## Finding the right strain along [001] under uniaxial stress for a target volume per atom of Si2GeC (Cmm2)

The question here: at what strain along [001] under uniaxial stress does the volume per atom of Si2GeC (Cmm2) reach 15.381 Å³, within 0.010 Å³? We answer it with r2SCAN calculations in GPAW. Only the settings 0, +1, +2 and +3 % can actually be computed here.

At 0 %, the first result is 15.151 Å³. We are too low at the moment. Recall that stretching a crystal usually gives it more volume. Following that, we try +1 % next, which gives 15.226 Å³.

Drawing a straight line through the last two results, we expect the target at about +3.1 %. At +3 %, the nearest setting we can use, the result is 15.381 Å³. That meets the target, so we stop after three runs.